Among 11 crystals of space group R3m, I searched for one whose minimum optical phonon frequency equals 61.50 cm⁻¹ to within 5.00 cm⁻¹, using PET-OMat-S calculations in UPET 0.3.1, one candidate at a time.

From earlier calculations, I have the following values of bulk modulus for the candidates.

| candidate | bulk modulus (GPa) |
|---|---|
| Mg2Cd2TeSe3 | 41 |
| ZrNbSiB | 154 |
| YSc2Ga2N5 | 181 |
| Ti2Si3C5 | 180 |
| Ga4Sb2PN | 56 |
| SrTiNi2Bi2 | 61 |
| TiTaSiC | 173 |
| Y4CdAs4S | 45 |
| CoSnSb2 | 48 |
| Zn2Ga2C3 | 123 |
| GdYPt2Bi2 | 84 |

For crystals of space group R3m, earlier calculations show that the minimum optical phonon frequency mostly rises with the bulk modulus: a higher bulk modulus usually comes with a higher minimum optical phonon frequency. This guided my choice.

For the first candidate, TiTaSiC, the calculation gives 151.67 cm⁻¹.

Because this is too high, I picked SrTiNi2Bi2 next, with a lower bulk modulus (61 GPa). The calculation yields 58.30 cm⁻¹.

That is within the tolerance of the target, and I stopped the search at this crystal.